This section determines the strain along [100] under uniaxial stress at which HfSi2N4 (Cc) attains a mean nearest-neighbour distance of 1.7589 Å, within 0.0007 Å, using PET-OMAD-S calculations carried out in UPET. Calculations are available at -3.6, -2.4, -1.2 and 0 % and at no other settings.

At 0 %, the starting point, the result is 1.7605 Å. So far the result is too high. It is known that stretching a crystal usually moves its atoms apart, and this points the search toward -1.2 %. The value there is 1.7571 Å. Between -1.2 % and 0 %, two adjacent settings, the target of 1.7589 Å is passed, but both results miss it by more than the tolerance. Of these, 0 % comes nearest, at 1.7605 Å. Linear interpolation places the target at about -0.6 %.